Finding the pressure that gives In2Ge2O7 (C2/m) its desired density

The aim here is to find the pressure at which In2Ge2O7 (C2/m) attains a density of 5.77 g/cm³, to within 0.01 g/cm³. The answer comes from calculations with PET-MAD-S 1.6+D3(BJ), run in UPET. Within this study, a crystal can be computed at 0, 1.5, 3 and 6 GPa only.

The search begins at 3 GPa, where the result is 5.83 g/cm³. It is well established that pressure raises the density. As the current result was too high, the setting 1.5 GPa was the sensible next choice, and it returned 5.77 g/cm³. With this result inside the tolerance, the search is complete after two runs.